Here the task is to pick, out of 12 crystals that contain manganese, one whose magnetocrystalline anisotropy per volume is 0.875 MJ/m³, within 0.080 MJ/m³. Each candidate is run separately with PBEsol in GPAW. From earlier calculations, the orbital moment of the most magnetic element of each candidate is already known:

```
candidate              orbital moment of the most magnetic element (μB)
Mn3Ga (Cu3Au type)                                                 0.01
KMnSb (P4/nmm)                                                     0.05
MnFe (CsCl type)                                                   0.04
RbMnP (P4/nmm)                                                     0.04
Mn2Al3Co (P4/mmm)                                                  0.04
Mn3FeIr12 (Im-3m)                                                  0.13
MnGe2 (I4/mcm)                                                     0.02
MnAlCo2 (Heusler)                                                  0.03
Mn6AlGa (P4/mmm)                                                   0.01
Ti2MnAl2FePd2 (P-4m2)                                              0.02
Mn2Fe3Co (P-3m1)                                                   0.05
MnGaNi2 (I4/mmm)                                                   0.04
```

For crystals that contain manganese, earlier results suggest that a higher orbital moment of the most magnetic element usually comes with a higher magnetocrystalline anisotropy per volume, so the choice follows that trend.

The first candidate is Mn3Ga, and its magnetocrystalline anisotropy per volume comes out as 0.000 MJ/m³.

Since the result is below the target, I picked KMnSb, with a higher orbital moment of the most magnetic element of 0.05 μB, and got 0.864 MJ/m³.

Close enough: this is the crystal that was wanted.